A target effective electron mass sought across crystals that contain gallium

The question considered is which of 11 crystals that contain gallium reaches an effective electron mass of 0.34 mₑ, with a tolerance of 0.01 mₑ. The effective electron mass is computed candidate by candidate, with GLLB-SC in GPAW 26.7.0. The crystal structures were relaxed beforehand with PBE.

Each candidate's minimum direct gap has already been calculated. The values are given in the table below.

```
candidate  structure  minimum direct gap (eV)
GaInO3           R3c                     3.38
AlGaO3           R3c                     6.12
Ga2CdSe4         I-4                     2.38
Ga3InO6           Cm                     3.80
Ga3InN4           Cm                     1.75
GaAlN2           R3m                     4.10
Ga5SbP4         Imm2                     1.01
GaAlN2        Pmn2_1                     4.39
AlGa4As5          Cm                     0.97
AlGa2N3         P3m1                     3.59
GaN         P6_3/mmc                     2.16
```

In earlier results for crystals that contain gallium, the effective electron mass was mostly larger when the minimum direct gap was larger. This tendency is used to select among the candidates.

Ga2CdSe4 is taken first. Its effective electron mass comes out as 0.16 mₑ. Since the result is below target, GaAlN2 (Pmn2_1) is chosen for its larger minimum direct gap of 4.39 eV. It gives 0.26 mₑ. On a straight line through the last two points, the target corresponds to a minimum direct gap of approximately 6.00 eV. The nearest remaining crystal, AlGaO3 (6.12 eV), gives 0.37 mₑ. The search closes here without a result. According to the results collected and the rule used to guide the search, a crystal meeting the aim would have a minimum direct gap from 4.39 eV to 6.12 eV, and no untried candidate lies in this range. The closest approach, 0.37 mₑ, belongs to AlGaO3.